At which biaxial strain in the (001) plane does the density of MnFeNi3Pd3 (P4mm) reach 10.18 g/cm³, within 0.01 g/cm³? Calculations with PBEsol in VASP 6.6.1 should answer this. Keep in mind that runs are restricted to -1.5, -1, -0.5 and 0 %.

The search begins at -0.5 %, with a result of 10.10 g/cm³. The value so far is too low. Since stretching a crystal usually lowers its density, the next setting to try is -1 %. It gives 10.14 g/cm³. A linear estimate from the last two points puts the target near -1.50 %. We run the closest available setting, -1.5 %, and get 10.18 g/cm³. That is within the tolerance, so the search stops here.